The target is a minimum direct gap of 2.059 eV ± 0.008 eV for TiCoSb (half-Heusler). The biaxial strain in the (001) plane is varied, and each setting is evaluated with G0W0@PBE in VASP. Prior to these calculations, the structures had been relaxed using PBEsol. Only the settings 0, +0.8, +1.6 and +2.4 % can be used for the runs.

The first run, at 0 %, gave 2.084 eV. A value that was too high was obtained with the first run, which used an extreme setting. Settings on one side only are left to be tried. +1.6 % was run next and yielded 2.006 eV. A straight line through the last two runs reaches the target at about +0.51 %. The nearest available setting, +0.8 %, gave 2.044 eV. No setting meets the target. The target of 2.059 eV lies between the results for the neighbouring settings 0 % and +0.8 %, but neither is within the tolerance. The closest result, 2.044 eV, was obtained with +0.8 %. Linear interpolation between the two results reaches the target at about +0.50 %.

For reference, the runs described above are tabulated below in order of execution.

\begin{tabular}{lr}
\hline
strain (\%) & minimum direct gap (eV) \\
\hline
0 & 2.084 \\
1.6 & 2.006 \\
0.8 & 2.044 \\
\hline
\end{tabular}